The goal is a crystal with a band gap of 5.56 eV. A deviation of up to 0.06 eV is accepted. There are 9 crystals that contain aluminium to choose from. We calculate them one by one with G0W0@r2SCAN in VASP. All structures were first relaxed with PBEsol. The calculations here used those structures. Each candidate is listed below with its known mean atomic mass.

```
candidate,structure,mean atomic mass (u)
AlAgS2,I-42d,50
Al3Ga3SbAs3P2,Cm,58
Al2Ag2SO3,C2,44
LaScAl2O6,P-3m1,33
AlGa2Ag3O6,C2/m,49
AlGaAsP,Pmm2,51
Al2Ag2S3O,C2,48
AlGaAsP,R3m,51
AlGa2Au3O6,C2/m,71
```

The choice follows a trend seen in earlier results for crystals that contain aluminium. Those with a higher mean atomic mass mostly have a smaller band gap.

1. For AlGa2Ag3O6, the first candidate, the band gap is 2.39 eV.
2. The value falls short of the target. A lower mean atomic mass is called for. LaScAl2O6 has 33 u and gives 5.54 eV.

This crystal meets the target of 5.56 eV. No more candidates need testing.